Which pressure gives Si3GeO8 (P-4m2) a volume per atom of 18.2 Å³, to a tolerance of 0.1 Å³? Runs with SevenNet-0 in SevenNet settle the question. Runs can be performed only at 0, 3, 6 and 9 GPa.

A first run at 3 GPa gives 17.8 Å³.

The last value was too low, and pressure lowers the volume per atom. Accordingly, 0 GPa is tried next and yields 18.2 Å³. The setting 0 GPa gives 18.2 Å³, which meets the target. In all, two runs were needed.